Using PBEsol in SIESTA 5.4.2, we searched among 10 crystals of four elements for one whose formation energy is −1.746 eV/atom, allowing a deviation of 0.090 eV/atom, and calculated the candidates one by one. Earlier calculations have already given the volume per atom for every candidate, and these values are collected in the following table.

\begin{tabular}{lrr}
\hline
candidate & structure & volume per atom (Å³) \\
\hline
HfTi2CN2 & Immm & 10.4 \\
ZrHfTiN3 & P3m1 & 10.9 \\
Cd4TeSe2S & Pm & 28.3 \\
Hf2CoRu2Si4 & Imm2 & 15.4 \\
BaHf2PbO6 & Pmm2 & 14.3 \\
CoRhBiAs & P3m1 & 17.2 \\
Na3SbAs2Br2 & Fmm2 & 26.0 \\
In2CdGeSb4 & I-42m & 33.4 \\
CaZn2SbP & Pmmm & 22.3 \\
CuAgAu2Sn2 & Cmcm & 18.8 \\
\hline
\end{tabular}

The selection was guided by the trend seen earlier for crystals of four elements, in which a larger volume per atom mostly comes with a higher formation energy.

Our starting point was CoRhBiAs, for which the calculation gave 0.008 eV/atom. With the value above the target, we moved to HfTi2CN2, whose volume per atom of 10.4 Å³ is smaller, and found −1.784 eV/atom. The search therefore stopped with this crystal as the one being looked for.